# Search over pressure for a target band gap in MoH3F3 (R3m)

This section determines the pressure that gives MoH3F3 (R3m) a band gap of 2.377 eV, within 0.010 eV, from LDA calculations in SIESTA. We relax all crystal structures with HSE06+D3 before these calculations. The available settings are limited to 0, 4, 8 and 12 GPa.

At 12 GPa, the first calculation yields 2.438 eV. Since the first run starts from the edge of the range and gives too high a value, the search can only move one way. The run with 4 GPa follows and gives 2.292 eV. The last two runs define a straight line that meets the target at about 8.7 GPa. We therefore calculate at 8 GPa, the nearest option, which gives 2.374 eV. The result meets the target of 2.377 eV within the tolerance, so the search stops after three runs.